Calculations with PBE in the unnamed code were run on 13 films with (11-20) faces that contain antimony, one at a time, to find one whose ionisation energy reached 5.0 eV within 0.1 eV. The mean nearest-neighbour distance of each candidate was already known from earlier calculations:

| candidate | crystal structure | film | mean nearest-neighbour distance (Å) |
|---|---|---|---|
| BaSb2O6(11-20) | P-31m | 5.4 Å | 2.002 |
| Ga2BiSb(11-20) | R3m | 11.2 Å | 2.708 |
| ScSb3Te2Se(11-20) | R3m | 8.3 Å | 2.776 |
| Li4CuAgSb2(11-20) | R3m | 9.2 Å | 2.664 |
| CaSb2O6(11-20) | P-31m | 5.3 Å | 1.975 |
| Ga5In10Sb4As11(11-20) | – | 11 Å, Sb at the surface | 2.583 |
| Ga2In2SbAsN2(11-20) | – | 7 Å, Sb at the surface | 2.190 |
| Al2Ga2InSb5(11-20) | R3m | 6.7 Å | 2.703 |
| AlInSbN(11-20) | P3m1 | 3.9 Å | 2.080 |
| AlBSb2(11-20) | R3m | 8.1 Å | 2.375 |
| Ba3SbN(11-20) | P6_3/mmc | 15.2 Å | 2.842 |
| ZnSiSb2(11-20) | R3m | 4.3 Å | 2.543 |
| In2SbP(11-20) | P3m1 | 17.8 Å | 2.644 |

The next candidate was chosen using earlier results for films with (11-20) faces that contain antimony, in which a larger mean nearest-neighbour distance mostly came with a lower ionisation energy.

1. A first calculation on BaSb2O6(11-20) gave an ionisation energy of 6.2 eV.
2. Since the value was too high, the next candidate needed a larger mean nearest-neighbour distance. AlBSb2(11-20), at 2.375 Å, was run and gave 4.7 eV.
3. To bring the value up toward the target, a smaller mean nearest-neighbour distance was tried: Ga2In2SbAsN2(11-20), at 2.190 Å, which gave 4.4 eV.
4. Ga2In2SbAsN2(11-20) went the wrong way, against the rule of thumb. The mean nearest-neighbour distance evidently did not decide the result alone. Continued. Since the value was too low, the next candidate needed a smaller mean nearest-neighbour distance. AlInSbN(11-20), at 2.080 Å, was run and gave 5.1 eV.

Its result lay within the tolerance, so this was the crystal looked for. The search ended after four runs.